The goal is a crystal with a maximum zone-centre phonon frequency without LO shift of 180.0 cm⁻¹, within 20.0 cm⁻¹. The candidates are 11 crystals that contain indium. We compute them one after another with PET-OMAD-S in UPET 0.3.1. Known values of the volume per atom, from earlier calculations, are listed for each candidate in the table.

| candidate | structure | volume per atom (Å³) |
|---|---|---|
| CuInS2 | I-42d | 20.8 |
| InI | Cmcm | 34.5 |
| GaInSb2 | R-3m | 25.2 |
| Ga2InSbP2 | P3m1 | 24.3 |
| Al2GaIn2P5 | Cm | 22.2 |
| InAgO2 | R-3m | 14.7 |
| InAs | NiAs type | 23.0 |
| ScInCdC2 | P-4m2 | 16.9 |
| HfInAu2 | Heusler | 18.7 |
| GaInN2 | R-3m | 11.0 |
| V4InC3 | P6_3/mmc | 10.8 |

In earlier results for crystals that contain indium, a larger volume per atom usually accompanies a lower maximum zone-centre phonon frequency without LO shift. Candidates are chosen with this in mind.

We start with ScInCdC2, which gives 475.7 cm⁻¹. The result is too high. We therefore pick a crystal with a larger volume per atom: GaInSb2, at 25.2 Å³. It gives 121.5 cm⁻¹. Fitting a straight line to the last two results gives a volume per atom of about 23.8 Å³. Of the candidates left, Ga2InSbP2 lies closest with 24.3 Å³. The calculation returns 346.0 cm⁻¹. The search ends without a match. The results so far and the search rule place the wanted crystal at a volume per atom between 24.3 Å³ and 25.2 Å³. No untried candidate has a volume per atom in that range. The closest result was that of GaInSb2, at 121.5 cm⁻¹.